### Solution sheet: minimum direct gap of films that contain calcium

We look for a crystal with a minimum direct gap of 1.8 eV, allowing 0.2 eV. There are 13 candidates, all films that contain calcium. The calculations use PBEsol in VASP 6.6.1, one candidate at a time.

The table below gives the mean nearest-neighbour distance for each candidate. The values come from earlier calculations.

```
candidate          crystal structure                    film  mean nearest-neighbour distance (Å)
CaV2O6(110)                     C2/m                  10.3 Å                               1.7578
SrCaF4(11-20)                   R-3m                   5.9 Å                               2.3270
CaTiO3(001)                     Pnma                   5.3 Å                               1.9331
CaHfO2F2(11-20)                  R3m                   3.7 Å                               2.0408
CaC2(010)                       C2/c                   4.1 Å                               1.6486
CaAlCuSb2(11-20)                P3m1                   4.4 Å                               2.6599
CaF2(111)                   fluorite                  15.6 Å                               2.3441
CaLi4MgSi2(11-20)                R3m                   6.7 Å                               2.6201
SrCaSi(001)                     Pnma                   9.0 Å                               3.0083
Ca3Cl2F4(111)                      –  9 Å, Cl at the surface                               2.4198
CaZn2SbAs(11-20)                P3m1                   6.4 Å                               2.6073
Ca2SbBr(11-20)                 P-6m2                   7.9 Å                               2.9810
CaS(001)                   rock salt                   5.6 Å                               2.7693
```

Earlier results for films that contain calcium help here. In these, the minimum direct gap is mostly smaller when the mean nearest-neighbour distance is larger.

CaF2(111) is calculated first. Its minimum direct gap is 7.1 eV.

That is too high. So a crystal with a larger mean nearest-neighbour distance is next: SrCaSi(001), with 3.0083 Å. It gives 0.3 eV.

A linear estimate from the last two results gives a mean nearest-neighbour distance of about 2.8618 Å. The closest remaining candidate is CaS(001) (2.7693 Å). Its result is 2.6 eV.

A straight line through the last two results puts the target at a mean nearest-neighbour distance of about 2.8524 Å. Of those left, Ca2SbBr(11-20) comes nearest, with 2.9810 Å. It gives 1.3 eV.

Result: no crystal found. The runs so far and the search rule place the mean nearest-neighbour distance between 2.7693 Å and 2.9810 Å. No untried candidate lies in that range. The closest value came from Ca2SbBr(11-20), with 1.3 eV.